The question here is at which strain along [010] under uniaxial stress the mean nearest-neighbour distance of FeCoNiPt (Pmmm) reaches 2.5094 Å, within 0.0010 Å, and calculations with LDA in SIESTA 5.4.2 are used to answer it. The search is confined to the settings -2, -1, 0, +1 and +2 %, since these are the only ones at which a run can be made.

The search opens with a run at 0 %, which gives 2.5161 Å. It is known that stretching a crystal usually moves its atoms apart. With the current value too high, this fixes the side on which the search must continue, and the run with −1 % returned 2.5089 Å. The value is within the tolerance, so the search stops at this point.